### Finding the biaxial strain in the (110) plane at which Sc2AlN3 (I4/mmm) has the desired band gap

At what biaxial strain in the (110) plane does the band gap of Sc2AlN3 (I4/mmm) reach 0.345 eV, within 0.006 eV? This is determined by calculations with rev-vdW-DF2 in CP2K. Structural relaxation had been carried out earlier with PBE, not with the method of these calculations. The runs are restricted to the settings -2.4, -1.2, 0, +1.2 and +2.4 %. Intermediate values cannot be computed.

The initial run at +1.2 % gives a value of 0.326 eV. Since the result lies below the target and the direction is not yet known, a second run is made at +2.4 %, giving 0.356 eV. No setting meets the tolerance. The target of 0.345 eV lies between the results for +1.2 % and +2.4 %, which are neighbouring settings, but neither result is close enough. The closer of the two is +2.4 %, with 0.356 eV. A straight line between the two results reaches the target at about +2.0 %.